The question here is which of 10 crystals that contain germanium has a formation energy of 0.2648 eV/atom to within 0.0500 eV/atom. We calculate the formation energy candidate by candidate with PBE, using the unnamed code.

The following table collects the volume per atom for each candidate, as obtained in earlier calculations.

```
candidate          volume per atom (Å³)
Si2Ge5Sn (P3m1)                   24.32
ZnCdGe2O4 (Cm)                    15.88
CdCu3Ge4O8 (Pm)                   17.24
GeSnTe2 (R-3m)                    29.95
SiGe5Sb8 (Pm)                     34.27
Ti2CdGeO6 (R3)                    12.55
PtRu3SiGe3 (Pm)                   15.07
MgZn2Ge3O6 (P3m1)                 15.69
TiSiGe (F222)                     15.15
Si4GeSnN8 (Pm)                    11.90
```

Among crystals that contain germanium, a larger volume per atom has mostly gone together with a higher formation energy in earlier results. This trend guides which candidate we try next.

First in line is CdCu3Ge4O8. Its formation energy is -0.7705 eV/atom. This is too low, so we turn to a crystal with a larger volume per atom: GeSnTe2, whose volume per atom is 29.95 Å³. It gives -0.1750 eV/atom. The value lies below the target, so we move to SiGe5Sb8, whose larger volume per atom of 34.27 Å³ should help. It gives 0.2660 eV/atom. This is close enough to 0.2648 eV/atom to satisfy the tolerance, and we take this crystal as the result.